Finding the biaxial strain in the (001) plane that gives Ge2Sn2Te3Se (Pm) a wanted band gap

At which biaxial strain in the (001) plane does the band gap of Ge2Sn2Te3Se (Pm) reach 0.75 eV, within 0.03 eV? We answer this with GLLB-SC calculations in GPAW 26.7.0. The structures themselves were relaxed with r2SCAN+rVV10, not with the method used for the values. Only the settings -0.5, 0, +0.5 and +1 % are available for runs.

At 0 %, the first result is 0.70 eV.

The result lies below the target. A second run at -0.5 % shows which way to go: it gives 0.57 eV.

Since the result got worse, the next run goes the other way, to +0.5 %, which gives 0.83 eV.

The target 0.75 eV falls between the results of the neighbouring settings 0 % and +0.5 %. Both are outside the tolerance, so no setting succeeds. The nearest is 0 % with 0.70 eV, and a line through both results crosses the target at roughly +0.19 %.